### Matching a wanted formation energy within a set of crystals of space group Fm-3m

To find a crystal with a formation energy of -3.1108 eV/atom, within 0.1000 eV/atom, among 10 crystals of space group Fm-3m, we calculate the formation energy of the candidates one by one, with PBEsol in VASP 6.6.1.

Before choosing, we list the mean nearest-neighbour distance of each candidate, which earlier calculations have already provided.

```
candidate,mean nearest-neighbour distance (Å)
Cs2LiGaCl6,2.641
Zr3SnO4F6,2.175
Rb2NbSbO6,2.171
Sr2LaNbO6,2.219
In3W,2.992
Sr2ZrNbO6,2.184
Cs2KCrF6,2.234
BaSrZr2O6,2.254
Li6MgCl8,2.511
K3Sb,3.636
```

We are guided by earlier results for crystals of space group Fm-3m, in which those with a larger mean nearest-neighbour distance mostly show a higher formation energy.

Our first choice is Sr2LaNbO6. The result is -2.9982 eV/atom. The result exceeds the target. Next comes Sr2ZrNbO6, with a smaller mean nearest-neighbour distance of 2.184 Å, and it gives -3.1529 eV/atom. This crystal satisfies the requirement, and we can stop after two runs.